Using rev-vdW-DF2 in CP2K 2026.2, we look for the pressure at which the lattice parameter c of B2AsN (P-4m2) equals 4.2472 Å to within 0.0030 Å. Keep in mind that calculations are available only at 0, 3, 6 and 9 GPa, so the answer has to be one of these settings.

The first run, at 0 GPa, gives 4.3037 Å. So far the result is too high. Recall that pressure usually shortens the lattice parameters. Following that, we try 6 GPa next and obtain 4.2663 Å. The linear estimate through the last two runs is about 9.1 GPa. At 9 GPa, the nearest setting available, the result is 4.2492 Å. The target is met within the tolerance, and the search is complete.

For reference, here are all the runs in the order they were carried out.

```
pressure (GPa)	c (Å)
0	4.3037
6	4.2663
9	4.2492
```